Which of 9 crystals of space group P-43m that contain tin has a linear thermal expansion coefficient at 300 K of 6.51 ×10⁻⁶/K, within 0.60 ×10⁻⁶/K? The linear thermal expansion coefficient at 300 K is calculated with PET-OMAD-S in UPET 0.3.1, one candidate at a time. The table below gives the formation energy of every candidate, taken from earlier calculations.

| candidate | formation energy (eV/atom) |
|---|---|
| Mg4Cu4SnSb3 | −0.270 |
| SiSn7 | 0.052 |
| Si3SnC4 | 0.079 |
| Mg4Cu4Sn3Sb | −0.223 |
| Si7Sn | 0.069 |
| Si3Sn5 | 0.128 |
| Ge5Sn3 | 0.040 |
| Si5Sn3 | 0.132 |
| SiSn3C4 | 0.565 |

For crystals of space group P-43m that contain tin, earlier results suggest that a higher formation energy usually comes with a smaller linear thermal expansion coefficient at 300 K, so the choice follows that trend.

First, Si3Sn5 is calculated, with a linear thermal expansion coefficient at 300 K of 2.77 ×10⁻⁶/K. The value is too low. Moving to a lower formation energy, we calculate Ge5Sn3, whose formation energy is 0.040 eV/atom, and obtain 4.26 ×10⁻⁶/K. The last value is too low. Choosing a lower formation energy leads to Mg4Cu4Sn3Sb, with a formation energy of −0.223 eV/atom, which gives 17.35 ×10⁻⁶/K. In all, three runs were made, with 6.51 ×10⁻⁶/K as the aim. The results and the guiding rule narrow the formation energy of the wanted crystal to the range from −0.223 eV/atom to 0.040 eV/atom. No candidate still untried lies in this range, so the search closes without a match. The best result was Ge5Sn3's, at 4.26 ×10⁻⁶/K.